The goal is a minimum direct gap of 4.414 eV for Sc2Si2O7 (C2/m), within 0.004 eV. We look for the biaxial strain in the (001) plane that gives it. The runs use PBE in Quantum ESPRESSO 7.5. The catch is that runs exist for 0, +1, +2 and +3 % and for nothing in between.

First try: +2 %. That gives 4.447 eV. We are above the target. To learn which way to move, we run at +1 %. The result is 4.474 eV. A linear estimate from the last two points puts the target near +3.2 %. We run at +3 %, the closest available setting. That gives 4.414 eV. That result falls inside the tolerance. The search ends here, with three runs in total.